### Finding the biaxial strain in the (001) plane that gives Li2TaNbO6 (C2) a chosen effective hole mass

For Li2TaNbO6 (C2), we want to find the biaxial strain in the (001) plane at which the effective hole mass comes to 1.794 mₑ, within 0.030 mₑ. We answer this with calculations using PBE in VASP 6.6.1. The settings available to us are limited to -0.75, 0, +0.75 and +1.5 %, so the search has to stay within these values.

To start, we run the calculation at +1.5 %. It gives 1.849 mₑ. With 0 %, the next run gives 1.596 mₑ. We chose this setting because the first run, made at one end of the range, gave a value that was too high, which leaves only the settings on one side. Since the target is between what we found at 0 % and at +1.5 %, we next run at +0.75 %, which sits between these settings. The result is 1.691 mₑ. Here no available setting gives the target. The neighbouring settings +0.75 % and +1.5 % give results on either side of 1.794 mₑ, yet both fall outside the tolerance. The nearest result comes from +1.5 %, which gives 1.849 mₑ. If we draw a straight line between the two results, it meets the target at about +1.24 %.